**Finding the strain along [100] under uniaxial stress that gives AlGa2In3P6 (Cm) a chosen volume per atom**

Our target is a volume per atom of 24.167 Å³ for AlGa2In3P6 (Cm), with a tolerance of 0.020 Å³. The setting we vary is the strain along [100] under uniaxial stress, and each run uses GFN1-xTB in tblite. Only the settings -1, 0, +1 and +2 % can be used for runs.

The search begins with a run at 0 %, which gives 23.947 Å³. The current value is too low. Since stretching a crystal usually gives it more volume, the next setting has to lie on the side that corrects this, which is +1 %. It gives 24.057 Å³. A straight line through the last two runs reaches the target at about +2.0 %. The nearest setting available is +2 %, which gives 24.169 Å³. With that, the target is reached within the tolerance and the workflow stops.